# The share of Ru replaced by Fe that gives CoNiRu2 (Pmmm) a chosen lattice parameter a

The task is to find a share of Ru replaced by Fe for CoNiRu2 (Pmmm). At that share of Ru replaced by Fe, the lattice parameter a should be 2.6133 Å, within 0.0030 Å. Calculations with SevenNet-0 in SevenNet answer this. The settings at which a calculation may be performed are restricted to 0, 6.25, 12.5 and 25 %.

The first run is at 12.5 %. It gives 2.5803 Å. The value is too low. With one run, the direction is open. A second run at 6.25 % yields 2.5984 Å. A linear estimate puts the target near 1.1 %. The nearest setting available is 0 %. There the result is 2.6126 Å. The target is 2.6133 Å, and this is within the tolerance. We stop here.

Below is a summary of all runs. They follow the order in which they were carried out.

| share replaced (%) | a (Å) |
|---|---|
| 12.5 | 2.5803 |
| 6.25 | 2.5984 |
| 0 | 2.6126 |